Which of 14 crystals that contain tellurium has a volume per atom of 27.09 Å³, within 0.50 Å³? The volume per atom is calculated with PBE in VASP, one candidate at a time.

Each candidate is listed with its known mean atomic mass:

```
candidate  structure  mean atomic mass (u)
Te2O          P4/nmm                    90
HfMoTe6        P-31m                   130
Bi2Te2O       I4/mmm                   138
TiSnTe3         R-3m                   110
Hf5Te         P6/mmm                   170
Ti2TeS          C2/m                    64
GeSb2Te4         R3m                   118
TiSn2Te3       P-6m2                   111
Te2I3           P4mm                   127
SiTe3          Fm-3m                   103
In2SnTe2        P6mm                   121
GeSbTe3        P-6m2                   115
Si3Sb2Te        Cmmm                    76
ZrSnTe4        F-43m                   120
```

Earlier results for crystals that contain tellurium show that a higher mean atomic mass mostly goes with a larger volume per atom. This guides the choice of candidates.

Starting with Te2I3 gives a volume per atom of 44.36 Å³. This is too high, so the next candidate has a lower mean atomic mass: Ti2TeS, with 64 u. It gives 22.82 Å³. The last two results, joined by a straight line, suggest a mean atomic mass of about 76 u. The nearest candidate still available is Si3Sb2Te at 76 u. It gives 25.06 Å³. Drawing a straight line through the two most recent results points to a mean atomic mass of roughly 87 u. Among the candidates left, Te2O lies closest, at 90 u, and its calculation returned 26.80 Å³. This meets the target within the tolerance, so the search ends here with this crystal.